This example searches among 12 crystals that contain antimony. The goal is an elastic constant C44 of 46 GPa, within 1 GPa. Each run calculates one candidate with SevenNet-0 in SevenNet 0.13.0. From earlier calculations, each candidate has a known volume per atom. The table gives them.

```
candidate	structure	volume per atom (Å³)
Sb2SeO2	I4/mmm	17.29
GaIn3Sb2As2	P3m1	31.45
Mg2Sb	antifluorite	27.16
Ti2CoRuSb2	R3m	18.42
BSbO4	P3_121	12.21
GaIn3Sb2P2	R3m	29.62
MnCr2Sb3	P-3m1	20.40
AlGa2InSb4	R3m	31.71
ScNi2Sb	Heusler	15.11
In4CdSb4S	R3m	34.59
Ga2SbP	P-4m2	24.75
InB3Sb2P2	R3m	18.15
```

To choose, we look at earlier results for crystals that contain antimony. There, a lower elastic constant C44 mostly goes with a larger volume per atom.

1. We start with GaIn3Sb2P2. The result is 14 GPa.
2. The value is below the target. The next candidate should have a smaller volume per atom. We take ScNi2Sb, whose volume per atom is 15.11 Å³. The result is 46 GPa.

This matches the target of 46 GPa, so this crystal is the answer.